Among 17 crystals of four elements, we calculate the maximum zone-centre phonon frequency without LO shift of one candidate at a time with SevenNet-l3i5 in SevenNet, looking for one within 20.00 cm⁻¹ of 709.63 cm⁻¹.

The table below collects the bulk modulus of each candidate, taken from earlier calculations.

| candidate | structure | bulk modulus (GPa) |
|---|---|---|
| CdPb5Se2S4 | C2/m | 45.4 |
| Sc2Ge3Te3Se3 | C2/m | 43.9 |
| AlInCu2O4 | P2/m | 150.0 |
| Mg4HfSnO8 | P2/m | 130.7 |
| Al4CdCuO8 | F-43m | 176.5 |
| Lu2Zn4CoPb4 | Pmm2 | 59.9 |
| Ba2SrSn3O9 | Cmmm | 140.0 |
| Zr2Hf2TiS10 | R-3m | 102.9 |
| AlTlCdTe4 | I-4 | 22.8 |
| GaTlCu2S4 | I-4 | 67.1 |
| AlGaHg2O4 | P-3m1 | 128.5 |
| Ir2RuWO8 | Pmmm | 236.5 |
| Ba3Nb2PbO9 | P-3m1 | 97.3 |
| Mg2GaAgS4 | Pmn2_1 | 55.9 |
| HfSn3Se2S6 | C2 | 33.0 |
| ZrTi2Pb3O9 | P-3m1 | 111.7 |
| Ca2TiMnO6 | Fm-3m | 169.8 |

Among crystals of four elements, a higher bulk modulus has mostly gone together with a higher maximum zone-centre phonon frequency without LO shift in earlier results. That helps decide which candidate to try.

1. Our first calculation, for GaTlCu2S4, gives 305.31 cm⁻¹.
2. Since the value falls short, we look for a higher bulk modulus and choose Ca2TiMnO6, with 169.8 GPa. Its result is 801.98 cm⁻¹.
3. Drawing a straight line through the last two points suggests a bulk modulus of roughly 150.7 GPa. The nearest remaining candidate is AlInCu2O4 (150.0 GPa), which gives 699.72 cm⁻¹.

That settles it: this crystal is the one we were after.